**Screening of crystals of space group C2/m for a chosen density**

This search looks through 11 crystals of space group C2/m for a density of 6.0 g/cm³, within 0.3 g/cm³. I ran PET-OMAD-S calculations in UPET for one candidate after another.

For every candidate, the mean atomic mass was known beforehand. It is listed below.

| candidate | mean atomic mass (u) |
|---|---|
| Ta2O5 | 63 |
| Sn3Sb2Te6 | 124 |
| Mg3Bi2 | 98 |
| Nb4W2C3 | 86 |
| Hf4CN3 | 96 |
| Ag2Pd3Sn | 109 |
| Ti3SiO8 | 25 |
| TaMo7 | 107 |
| ZrTiSn2S8 | 53 |
| Cd4Te3Se | 114 |
| Sc2GaN3 | 34 |

Among crystals of space group C2/m, earlier results indicate that a higher mean atomic mass usually comes with a higher density. This tells me which candidate to try.

My first calculation was for ZrTiSn2S8. It gave 4.0 g/cm³. Since the value falls short of the target, I took Nb4W2C3, whose mean atomic mass is higher at 86 u. The result was 10.8 g/cm³. A straight line through the last two results puts the target at a mean atomic mass of about 63 u. Of the remaining candidates, Ta2O5 comes nearest (63 u), and it gave 5.8 g/cm³. That matches the target of 6.0 g/cm³ within the tolerance, so this is the crystal I was after.